A crystal with a shear modulus of 74.24 GPa, within 3.00 GPa, is sought among 11 crystals that contain oxygen. One candidate at a time is calculated with MACE-MPA-0+D3(BJ) in MACE.

Previous calculations give the formation energy of all candidates. They are shown in the following table.

| candidate | formation energy (eV/atom) |
|---|---|
| Zn2Al2GaInO8 (Cm) | -2.253 |
| Mg2ZrHfTi2O10 (Cm) | -3.298 |
| CsRbO2 (Pmmm) | -1.230 |
| CsRb3As4O8 (Pm) | -1.692 |
| LuYO3 (C2/m) | -3.805 |
| Ti2CO6 (C2) | -2.439 |
| ZrGeO4 (P-42_1m) | -2.620 |
| Lu3YO6 (R3) | -3.877 |
| BaSrBi4O12 (P2/m) | -1.589 |
| Ga2Ge4O11 (P-1) | -1.850 |
| Cu3AgO2 (R-3m) | -0.353 |

The choice of candidates is guided by earlier results for crystals that contain oxygen. In these, the shear modulus is mostly lower when the formation energy is higher.

1. For LuYO3, the first candidate, the shear modulus is 57.22 GPa.
2. Since the value is too low, Lu3YO6 is taken next for its lower formation energy of -3.877 eV/atom. The result is 76.06 GPa.

The result agrees with the target of 74.24 GPa within the tolerance. This crystal is the one looked for.